Among 9 crystals of space group Pa-3, I looked for one with a lattice parameter a of 6.317 Å to within 0.030 Å, running PBE+D3(BJ) in GPAW on one candidate after the other.

The mean atomic mass is already known for every candidate and is listed below.

| candidate | mean atomic mass (u) |
|---|---|
| SiS2 | 30.7 |
| FeSe2 | 71.3 |
| NiTe2 | 104.6 |
| HfSe2 | 112.1 |
| SnS2 | 60.9 |
| CuS2 | 42.6 |
| GeS2 | 45.6 |
| SnSe2 | 92.2 |
| SiSe2 | 62.0 |

In earlier results for crystals of space group Pa-3, the mean atomic mass and the lattice parameter a mostly rise together. A higher mean atomic mass therefore points to a larger lattice parameter a, and that guides the choice.

For GeS2, the first candidate, the result is 5.964 Å. Since the value falls short, a candidate with a higher mean atomic mass comes next. That is FeSe2 (71.3 u), which gives 5.723 Å. The result for FeSe2 moved away from the target, against the rule of thumb, so the mean atomic mass is not all that matters here. The search goes on. To bring the value up, the next candidate has a higher mean atomic mass: HfSe2 (112.1 u). The result is 6.541 Å. The straight line through the two most recent results crosses the target at a mean atomic mass of about 100.9 u. NiTe2, at 104.6 u, is the closest candidate left and gives 6.308 Å. This is close enough to 6.317 Å, and the search ends here after four runs.